At which pressure does the band gap of KSbF6 (P4_2/mcm) reach 5.05 eV, within 0.01 eV? This was determined by PBEsol calculations in Quantum ESPRESSO. The setting may take the values 0, 2.5, 5 and 10 GPa and no others.

At 0 GPa, the initial calculation yields 4.99 eV. The value from the first run, taken at an end of the range, was too low. Since the search cannot go further in that direction, it proceeds to 5 GPa, where the value is 5.12 eV.

According to a straight line through the last two values, the target should be met at roughly 2.3 GPa. The run at 2.5 GPa, the nearest setting available, gives 5.05 eV. This value meets the target within the tolerance, and the search is therefore complete.